# Ge5Sn (C2/m): finding the biaxial strain in the (001) plane that gives a chosen strain normal to the plane

I looked for the biaxial strain in the (001) plane at which Ge5Sn (C2/m) has a strain normal to the plane of -0.447 %, allowing 0.070 % either way, and used PET-MAD-S 1.6 in UPET 0.3.1 for every run. The available settings are -1, -0.5, +0.5 and +1 %. No runs are possible between or beyond these values.

At +1 %, the first run gave -0.764 %.

At this point the result was too low. It is known that a crystal that is stretched in a plane usually gets thinner across it, and that told me which side to search on. The next setting was +0.5 %, with a result of -0.402 %.

With -0.402 % at +0.5 %, the target of -0.447 % is met. The search took two runs.

Interpolating between the runs, I estimate that exactly -0.447 % would be reached at about +0.562 %.